# Finding the share of Zn replaced by Cd at which ZnS (zinc blende) reaches a target Debye temperature

Exercise: at which share of Zn replaced by Cd does the Debye temperature of ZnS (zinc blende) reach 242 K, within 7 K? Calculations with PBEsol in Quantum ESPRESSO answer this. The available settings are limited to 0, 25, 50, 75 and 100 %.

At 100 %, the first run gives 219 K.

The first run, at an end of the range, falls short, so the remaining candidates all lie on one side of it. The next, 75 %, yields 245 K.

This is within the tolerance, and the search stops here, after two runs.

An interpolation between the runs gives about 77.9 % for exactly 242 K.